**On the thickness of a film with (001) faces at which ZrSi (Cmcm) attains a set mean nearest-neighbour distance**

The search concerns ZrSi (Cmcm): which thickness of a film with (001) faces gives a mean nearest-neighbour distance of 2.5746 Å, within 0.0010 Å? It is carried out with PBE in VASP. Only the settings 5.7, 9.4, 13.2 and 17 Å can be used for runs.

The search begins at 5.7 Å, which gives 2.5620 Å. The result from the first run, made at one end of the settings, is too low. The search is thus confined to one side, and 13.2 Å follows. The value obtained is 2.5826 Å.

The target lies between the results at 5.7 Å and 13.2 Å. Next, 9.4 Å is run, between the two, giving 2.5749 Å. With this, the target of 2.5746 Å is matched within the tolerance. The search ends here.